Question: which of 10 crystals of space group P3m1 that contain phosphorus reaches a volume per atom of 21.19 Å³, to within 0.20 Å³? Candidates are run one after another with LDA in GPAW 26.7.0. Here is the mean atomic mass of every candidate, known beforehand:

| candidate | mean atomic mass (u) |
|---|---|
| AlGaAsP | 50.65 |
| ZrPI | 83.03 |
| AlIn2P3 | 58.26 |
| Al2InAsP2 | 50.94 |
| Ga3AsP2 | 57.67 |
| AlInSbP | 73.63 |
| AlTlAsP | 84.31 |
| HfPI | 112.12 |
| MgCd2AsP | 71.00 |
| AlGa2InP4 | 50.64 |

Among crystals of space group P3m1 that contain phosphorus, a higher mean atomic mass has mostly gone with a larger volume per atom in earlier results, and the search uses that as a guide.

1. The search begins with Al2InAsP2, at 22.29 Å³.
2. That is too high, so next comes a crystal with a lower mean atomic mass: AlGa2InP4, at 50.64 u. It gives 21.17 Å³.

So this is the crystal we were looking for.